# Finding the share of Si replaced by Bi that gives TiSi (Pnma) a chosen lattice parameter b

Here the share of Si replaced by Bi serves as the setting to be tuned. The goal is a lattice parameter b of 3.639 Å for TiSi (Pnma), within 0.005 Å, as calculated with LDA in VASP. The available runs cover the settings 0, 6.25, 12.5 and 25 %. No other setting can be run.

At 0 %, the result is 3.596 Å. The first run was made at an extreme setting. Its result was too low. This left only the settings on one side as candidates. The next choice was 6.25 %, which gave 3.639 Å. The result meets the target of 3.639 Å within the tolerance. No further run is needed, and the search ends after two runs.